# Searching crystals of space group Imm2 for a target volume per atom

Using PBE in VASP, we calculated the volume per atom for one candidate at a time in order to find which of 15 crystals of space group Imm2 reaches 22.042 Å³ within 1.000 Å³. The mean atomic mass of every candidate is known in advance and is given in the following table.

```
candidate    mean atomic mass (u)
Sn2Pb4P2O13                    64
Al2SbAs2P                      59
CdCuSn2O4                      60
Mg2HgTe3                      105
Mg2BeO3                        18
Hf2Ta2NbC5                     87
TiNbCrN3                       39
MgHg2Te2Se                    127
YAl7Fe5                        43
CoCuRu                         75
Si5Sn                          43
TiMoN2                         43
Ta6Cr3Co3C2                   103
Al4GaIn2P7                     45
MgHg2Te3                      135
```

The selection relied on a trend seen in earlier results for crystals of space group Imm2, in which a higher mean atomic mass usually accompanies a larger volume per atom.

We began with Al2SbAs2P, for which the volume per atom was calculated to be 25.944 Å³. The result lies above the target. The next candidate, Al4GaIn2P7, has a lower mean atomic mass (45 u) and gave 22.294 Å³. As the value lies within the tolerance, this is the crystal sought, found after two runs.